Using the unnamed code with r2SCAN, the elastic constant C33 is calculated for one candidate at a time, to find which of 9 crystals that contain antimony has a value of 77.78 GPa, within 5.00 GPa.

Earlier calculations give the mean nearest-neighbour distance for every candidate, as shown in the following table.

<table>
<tr><th>candidate</th><th>mean nearest-neighbour distance (Å)</th></tr>
<tr><td>Al2SbAs (P3m1)</td><td>2.52</td></tr>
<tr><td>InAlSb2 (I-42d)</td><td>2.72</td></tr>
<tr><td>InAlSb2 (P3m1)</td><td>2.73</td></tr>
<tr><td>AlB2Sb2As (P3m1)</td><td>2.24</td></tr>
<tr><td>Mo2SbP (P-6m2)</td><td>2.53</td></tr>
<tr><td>Ba2LaSbO6 (R-3)</td><td>2.19</td></tr>
<tr><td>In5Sb2P3 (I-4m2)</td><td>2.64</td></tr>
<tr><td>AuPdSnSb (P3m1)</td><td>2.77</td></tr>
<tr><td>GaInSbP (R3m)</td><td>2.53</td></tr>
</table>

Earlier results for crystals that contain antimony show that those with a larger mean nearest-neighbour distance mostly have a lower value of the elastic constant C33. This was used to guide the choice of candidates.

The first candidate is Ba2LaSbO6, and its elastic constant C33 comes out as 179.69 GPa.

This is too high, so the next candidate has a larger mean nearest-neighbour distance: Al2SbAs, with 2.52 Å. It gives 138.27 GPa.

Since the result is above the target, a crystal with a larger mean nearest-neighbour distance is chosen next. This is In5Sb2P3, whose mean nearest-neighbour distance is 2.64 Å, and it gives 80.75 GPa.

This matches the target of 77.78 GPa within the tolerance, so the search among the crystals ends here.